Goal: among 10 crystals of space group Pmm2, find one with a mean nearest-neighbour distance of 2.631 Å (tolerance 0.020 Å). Each candidate is calculated separately in UPET at the PET-OMAD-S level. For each candidate the table gives the mean atomic mass, which is known beforehand.

| candidate | mean atomic mass (u) |
|---|---|
| Al4SbAs2P | 51 |
| TaWMo2N4 | 77 |
| TiWSiGe | 83 |
| TaNb3C2N2 | 64 |
| Zr2TiTaSi4 | 65 |
| CdHgTeS | 118 |
| TaNb3Bi4 | 162 |
| ZrTiW2Si4 | 77 |
| PtRu3 | 125 |
| Ti2W2Si3Ge | 78 |

Guide for the choice: in earlier results for crystals of space group Pmm2, mean atomic mass and mean nearest-neighbour distance mostly rise together.

1. For TaWMo2N4, taken first, the mean nearest-neighbour distance is 2.168 Å.
2. To bring the value up, TaNb3Bi4 is chosen (mean atomic mass 162 u, higher). Result: 2.846 Å.
3. A straight line through the last two results puts the target at a mean atomic mass of about 135 u. Nearest among those left is PtRu3 (125 u), which gives 2.654 Å.
4. The last two results, joined by a straight line, point to a mean atomic mass of about 121 u. Taking CdHgTeS, at 118 u, gives 2.622 Å.

Match found. The search ends with this crystal.